At which pressure does the lattice parameter c of Ta2VSbO10 (Pm) reach 7.0935 Å, within 0.0100 Å? We answer this with LDA calculations in VASP. The available settings are 0, 5, 10 and 20 GPa, and no others can be used for a run.

The starting run at 0 GPa comes out at 7.1327 Å.

So far the result is too high. We know that pressure usually shortens the lattice parameters, and this tells us which side to move to. The next setting is 10 GPa, and it gives 7.0070 Å.

Drawing a straight line through the last two points, we expect the target at about 3.1 GPa. At 5 GPa, the nearest setting we can use, the result is 7.0657 Å.

No available setting meets the target. The neighbouring settings 0 GPa and 5 GPa bracket 7.0935 Å, yet neither result is within the tolerance. We keep 5 GPa as the closest, with 7.0657 Å, and note that a straight line between the two results crosses 7.0935 Å at about 2.9 GPa.